Selecting from crystals that contain bromine by Young's modulus

Which of 12 crystals that contain bromine has a Young's modulus of 99.6 GPa, within 2.0 GPa? The Young's modulus is calculated with r2SCAN in VASP 6.6.1, one candidate at a time.

Earlier calculations give the formation energy for each candidate, as listed below.

| candidate | structure | formation energy (eV/atom) |
|---|---|---|
| AgBr | rock salt | −0.5417 |
| ThBrN | P4/nmm | −2.3331 |
| CsPbBr3 | cubic perovskite | −1.5918 |
| HfTiBr6 | Fm-3m | −1.4668 |
| Th2BrN2Cl | P4mm | −2.3945 |
| Sn2SbBr | P-6m2 | −0.2427 |
| SrCa2AsBr3 | P4/mmm | −2.1305 |
| RbCdBr3 | cubic perovskite | −1.5292 |
| Cu2HgBr4 | I-42m | −0.5388 |
| CsCdBr3 | cubic perovskite | −1.5827 |
| Mg4AsBr4Cl | P-6 | −1.4949 |
| CsSnBr3 | cubic perovskite | −1.4733 |

The search relies on a trend seen in earlier results for crystals that contain bromine. Those with a higher formation energy mostly have a lower Young's modulus. The search starts with ThBrN, which gives 68.7 GPa. The value lies below the target, so the next candidate needs a lower formation energy. Th2BrN2Cl, with −2.3945 eV/atom, gives 98.9 GPa. This is the crystal the search was aiming for.